Finding the biaxial strain in the (001) plane that gives Li2S (antifluorite) a chosen strain normal to the plane

Target: a strain normal to the plane of 0.491 % for Li2S (antifluorite), within 0.090 %. The setting to vary is the biaxial strain in the (001) plane. All runs use AM05 in VASP. Only -2, -1, +1 and +2 % can be used. Other settings are not available for runs.

A first calculation at +1 % gives -0.434 %. The value so far is too low. It is known that a crystal that is stretched in a plane usually gets thinner across it. The next setting is therefore -1 %. It gives 0.455 %. The target is met. The search ends here, after two runs.